### Screening of crystals that contain aluminium for a target volume per atom

Which of 13 crystals that contain aluminium has a volume per atom of 18.6 Å³, within 0.7 Å³, is determined by calculating the volume per atom for one candidate at a time with LDA in GPAW. The mean atomic mass is already known for each candidate and is listed below.

```
candidate           mean atomic mass (u)
Al5In2 (C2/m)                      52.08
Al2B2Sb3P (P-6m2)                  58.98
Li2Zn2AlSb (R3m)                   48.90
AlMo2 (fluorite)                   72.96
Al3Rh (Cu3Au type)                 45.96
TaAlO4 (I-4m2)                     45.32
Al3RhN (Pm-3m)                     39.57
LaAlSi (I4_1md)                    64.66
AlGa2InSb3As (Cm)                  90.18
YScAl2O6 (P4/mmm)                  28.38
Al2HgTe4 (I-4)                    109.28
Al2BiP (R-3m)                      73.48
AlIn2BSb4 (Pmm2)                   94.31
```

Earlier results for crystals that contain aluminium show that those with a higher mean atomic mass mostly have a larger volume per atom. For crystals that contain aluminium, this is used to guide the choice. The search starts with Al3Rh, which gives 13.9 Å³. As the last value lies below the target, LaAlSi, with a higher mean atomic mass of 64.66 u, follows. It yields 21.8 Å³. A straight-line estimate through the last two results gives a mean atomic mass of about 57.09 u. The nearest remaining candidate, Al2B2Sb3P at 58.98 u, yields 19.8 Å³. From a straight line through the two most recent points, a mean atomic mass of about 55.57 u is expected to meet the target. Among those left, Al5In2 (52.08 u) is nearest, and its result is 18.8 Å³. The crystal sought is thereby found, and no further candidates are examined.